**Selection among crystals that contain lanthanum by band gap**

This memo records a search among 10 crystals that contain lanthanum for a band gap of 2.43 eV within 0.20 eV, calculating one candidate at a time with HSE06@PBE in GPAW. Before these calculations, all structures had been relaxed with PBEsol.

For guidance, the already known mean atomic mass of the candidates is tabulated below.

```
candidate          mean atomic mass (u)
LaY3O6 (R3)                        50.2
LaAgW2O8 (C2/m)                    61.9
La2SO6 (C2/c)                      45.1
LaAl2Ga5O12 (R3)                   36.7
KLaZr2O6 (P4/mmm)                  45.6
La2SeSO2 (Cmc2_1)                  70.1
Ba2LaPO6 (Fm-3m)                   54.1
KLaTe2 (R-3m)                     108.3
KLaHf2O6 (P4/mmm)                  63.1
LiLaW2S8 (I-4)                     64.2
```

The choice of candidate follows a trend seen in earlier results for crystals that contain lanthanum. There, a higher mean atomic mass mostly comes with a smaller band gap.

1. La2SeSO2 is calculated first. Its band gap is 1.75 eV.
2. Since the value falls short of the target, KLaHf2O6 is chosen next for its lower mean atomic mass of 63.1 u. Result: 5.25 eV.
3. A straight line through the last two results places the target at a mean atomic mass of about 68.7 u. Of the remaining candidates, LiLaW2S8 is nearest, at 64.2 u, and gives 1.81 eV.

After three runs, the search ends with no crystal found. On the evidence and the guiding rule, the required mean atomic mass lies between 63.1 u and 64.2 u, and no remaining candidate has a mean atomic mass in that range. The nearest value obtained was that of LiLaW2S8, 1.81 eV.